Biaxial strain in the (111) plane and the in-plane stress of W (bcc)

The task is to find the biaxial strain in the (111) plane at which W (bcc) has an in-plane stress of -5.0 GPa, to within 1.0 GPa. Calculations with LDA, run in VASP 6.6.1, are used for this. Runs can be carried out at -2, -1, +1 and +2 %, and at no other setting.

The first run, at +1 %, gives 5.3 GPa.

So far the value is too high. It is known that more stretching needs more tensile stress. The search therefore moves to -1 %, with the result -5.5 GPa. This meets the target of -5.0 GPa within the tolerance. The search is complete.